# A search among crystals that contain copper for a chosen density

The task here is to find, among 14 crystals that contain copper, a crystal whose density is 6.10 g/cm³ within 0.20 g/cm³. Each candidate is calculated in turn with PET-MAD-S 1.6 in UPET.

The mean atomic mass of each candidate is already known and is listed in the table below.

| candidate | structure | mean atomic mass (u) |
|---|---|---|
| CuAgS | Cmcm | 67.8 |
| GaNi2Cu2Ag3 | Pmmm | 79.7 |
| Cu3I2Br | Cm | 87.4 |
| CuBiSe2 | R3m | 107.6 |
| TiCu4GeSe3S3 | Cm | 59.0 |
| TaCu3S4 | I-42m | 62.5 |
| Cu4IBr3 | P-43m | 77.6 |
| NiCu2Sn | Pmmn | 76.1 |
| CuPb4Se4S4 | R3m | 102.8 |
| Li2CuTeS3I | Cm | 53.5 |
| TaCu | P4/nmm | 122.2 |
| TlCuSeS | Pmm2 | 94.7 |
| RbY2CuS4 | Cmcm | 56.9 |
| In2CuAsSe2 | I-4m2 | 87.7 |

We know from earlier results that, within crystals that contain copper, a higher mean atomic mass usually comes with a higher density, and we let this guide the choice.

Our first calculation is for TiCu4GeSe3S3, and the result is 4.93 g/cm³.

To raise the value, the next candidate is CuAgS, with a higher mean atomic mass, namely 67.8 u. Its result is 6.24 g/cm³.

With this value inside the tolerance, the search is complete after two runs, and this crystal is the one sought.